At which biaxial strain in the (110) plane does the minimum direct gap of SrF2 (fluorite) reach 7.11 eV, within 0.01 eV? We answer this with WC calculations in Quantum ESPRESSO 7.5. Calculations can be done at -1.5, -0.75, 0, +0.75 and +1.5 % only.

The search begins at 0 %, which gives 7.07 eV.

The result falls short of the target. With one point the direction is unknown, so we try +1.5 %, which gives 6.95 eV.

A linear estimate from the last two runs puts the target near -0.50 %. We run at -0.75 %, the closest setting, and get 7.09 eV.

That moved toward the target but fell short. At -1.5 %, further on, the result is 7.11 eV.

That is close enough to 7.11 eV. No further runs are needed.